The question was which of 10 crystals of four elements has a maximum zone-centre phonon frequency without LO shift of 213.54 cm⁻¹, within 20.00 cm⁻¹. I calculated the maximum zone-centre phonon frequency without LO shift one candidate at a time with MACE-MPA-0 in MACE.

Earlier calculations already give the mean nearest-neighbour distance of every candidate, listed below.

```
candidate,structure,mean nearest-neighbour distance (Å)
BaSr2Ge3O9,P4/mmm,2.0962
La2YTaO7,Cmmm,2.1649
Hf3Al2MoN2,P3m1,2.3609
V3Co2NiSi3,P3m1,2.3293
TiVCN,P3m1,2.0760
K2TaRuO6,Fm-3m,2.1483
Zr2Hf3CN4,R3m,2.2698
BaSrZr2O6,R3m,2.2403
TiVCrN3,P3m1,2.0484
NiCu3Ag2Sn2,Pm,2.6933
```

Earlier results for crystals of four elements show that those with a larger mean nearest-neighbour distance mostly have a lower maximum zone-centre phonon frequency without LO shift, so I used that to guide the choice.

La2YTaO7 came first and gave 695.66 cm⁻¹. Since the result was too high, I moved to a crystal with a larger mean nearest-neighbour distance, NiCu3Ag2Sn2 (2.6933 Å), and got 175.97 cm⁻¹. That is too low, so the next candidate needed a smaller mean nearest-neighbour distance: Hf3Al2MoN2, with 2.3609 Å. It gave 381.53 cm⁻¹. Unfortunately, the search ended without finding it. What the results and the search rule point to is a mean nearest-neighbour distance between 2.3609 Å and 2.6933 Å, and there is no untested candidate left in that range. The closest value was that of NiCu3Ag2Sn2, at 175.97 cm⁻¹.